For ZrSe2 (P2_1/c), the share of Zr replaced by Nb was sought at which the calculated lattice parameter b equals 6.719 Å within 0.004 Å. All runs used r2SCAN in the unnamed code. Only the settings 0, 6.25, 12.5 and 25 % were accessible in the calculations.

The search begins at 25 %, where the result is 6.647 Å.
The first run was made at one end of the available range, and its result was too low. Only settings on one side of it therefore remain, and the next run uses 12.5 %, which gives 6.686 Å.
Joining the last two runs by a straight line gives an estimate of about 1.9 %, and the closest setting that can be used, 0 %, gives 6.721 Å.
This lies within the tolerance, so the search ends here.

The table below collects every run from the preceding text, in the order of execution.

```json
[
  {"share replaced (%)": 25, "b (Å)": 6.647},
  {"share replaced (%)": 12.5, "b (Å)": 6.686},
  {"share replaced (%)": 0, "b (Å)": 6.721}
]
```